Solution: tuning the electron affinity of RbH (rock salt) through the thickness of a film with (110) faces

I search for the thickness of a film with (110) faces at which the electron affinity of RbH (rock salt) comes to 0.874 eV, accepting a deviation of 0.006 eV. Each run is a PBE+D4 calculation in CP2K 2026.2. The settings available to me are 4.2, 8.4, 12.6 and 16.8 Å, and nothing in between.

The first run, at 16.8 Å, gives 0.753 eV.

I began with the setting at the end of the range. The value there is too low, so the remaining candidates all lie on one side, and I continue with 8.4 Å, which gives 0.778 eV.

That moved toward the target but fell short. I continue to 4.2 Å and get 0.872 eV.

That is close enough to the target of 0.874 eV, and I stop.

I collect all of these runs in the following table, in the order in which I made them.

| thickness (Å) | electron affinity (eV) |
|---|---|
| 16.8 | 0.753 |
| 8.4 | 0.778 |
| 4.2 | 0.872 |